**Which biaxial strain in the (110) plane yields the wanted band gap for SiC (zinc blende)**

At what biaxial strain in the (110) plane does SiC (zinc blende) have a band gap of 1.19 eV, within 0.01 eV? PBEsol runs in VASP are used to find out. These calculations used structures already relaxed with PBE. Runs are possible only at 0, +0.75, +1.5 and +2.25 %.

Run one: 0 %, giving 1.25 eV. Already at an end of the range, the first run gave a value that is too high. That leaves settings on one side only. Next is +1.5 %, which gives 1.13 eV.

By a linear estimate, the target lies near +0.75 %. The next run uses the nearest setting, +0.75 %, and returns 1.19 eV. Here the search ends, since the result is within the tolerance.

The table gives every run, in order of execution.

```
strain (%),band gap (eV)
0,1.25
1.5,1.13
0.75,1.19
```